The goal here is to find the strain along [010] under uniaxial stress at which GaIn3As2P2 (Cm) has a volume per atom of 25.281 Å³, within 0.010 Å³. We answer this with PBEsol, using VASP. The runs can only be made at the following settings: -1, -0.5, 0, +0.5 and +1 %.

As a starting point, we take -1 %. The result is 25.227 Å³. At this point the value is too low. It is known that stretching a crystal usually gives it more volume, so the search moves to 0 %. The result there is 25.346 Å³. The last two runs define a straight line, which crosses the target at about -0.55 %. At -0.5 %, the nearest available setting, the result is 25.287 Å³. That is close enough to 25.281 Å³, and no further runs are needed.